**Finding the biaxial strain in the (11-20) plane that gives Mg2ZnO3 (P-3m1) a chosen density**

The aim is a density of 4.77 g/cm³ for Mg2ZnO3 (P-3m1), within 0.01 g/cm³, and the setting to vary is the biaxial strain in the (11-20) plane. Each run is a PBEsol calculation in VASP. My calculations are limited to the following settings: -1, -0.5, 0, +0.5 and +1 %.

To start, I take 0 % and get 4.73 g/cm³. The current result is too low. I use the fact that stretching a crystal usually lowers its density, so -1 % is the natural next step. It gives 4.80 g/cm³. From a straight line through the two latest points I estimate about -0.57 %. So I run at -0.5 %, the nearest setting available, and find 4.77 g/cm³. That is within the tolerance, so I stop here.